Finding the pressure that gives Mn2AlB2 (Cmmm) a chosen lattice parameter b

This search uses MACE-MPA-0 in MACE to find the pressure at which Mn2AlB2 (Cmmm) reaches a lattice parameter b of 10.889 Å within 0.007 Å. Runs were not possible at arbitrary settings. We could use 0, 2.5, 5 and 7.5 GPa and no others.

Our first calculation is at 5 GPa. The result is 10.929 Å.

The result so far is too high. Since pressure usually shortens the lattice parameters, the next setting should lie on the side that corrects this, so we ran 7.5 GPa, which gave 10.888 Å. This result meets the target within the tolerance, so we stopped the search at this point.